Our task is to locate the strain along [001] under uniaxial stress that brings the volume per atom of GaAlN2 (P4/mmm) to 8.749 Å³, within 0.005 Å³, by means of LDA calculations in GPAW. Only the settings -3, -2, -1 and 0 % may be used for runs. Intermediate values are not accessible.

The calculation at 0 %, our starting point, gives 8.788 Å³.

Because stretching a crystal usually gives it more volume, a result that is too high tells us on which side of the current setting to look. The next run uses −2 % and yields 8.716 Å³.

Drawing a straight line through the two most recent points, we expect the target at roughly −1.1 %. The closest setting we can use is −1 %. It gives 8.751 Å³.

The target of 8.749 Å³ is reached at −1 %, where the value is 8.751 Å³. The search took three runs in total.

The table that follows records each of the preceding runs, listed in the order in which they were carried out.

```
strain (%)  volume per atom (Å³)
0                          8.788
−2                         8.716
−1                         8.751
```